Finding the strain along [11-20] under uniaxial stress that gives Ga5As3P2 (R3m) the wanted band gap

We looked for the strain along [11-20] under uniaxial stress at which the band gap of Ga5As3P2 (R3m) comes to 0.84 eV, give or take 0.01 eV. All runs were done with PBE+D3(BJ) in CP2K. These calculations start from structures that were relaxed with PBEsol beforehand. Keep in mind that results exist only at 0, +0.75, +1.5 and +2.25 %.

The search begins at 0 %, with a result of 0.86 eV. An extreme setting was tried first. The value there is too high. Only one direction is left open. Setting +1.5 % is run next. It yields 0.74 eV. The target lies between the results at 0 % and +1.5 %, so the next run is at +0.75 %, in between. It gives 0.80 eV. Between the neighbouring settings 0 % and +0.75 % the result passes the target of 0.84 eV, but both miss it by more than the tolerance. So no setting fits. The closest one is 0 %, with 0.86 eV, and a straight line between the two results crosses the target at about +0.25 %.

To keep track, the runs above are listed again in the table, in the same order in which they were made.

<table>
<tr><th>strain (%)</th><th>band gap (eV)</th></tr>
<tr><td>0</td><td>0.86</td></tr>
<tr><td>1.5</td><td>0.74</td></tr>
<tr><td>0.75</td><td>0.80</td></tr>
</table>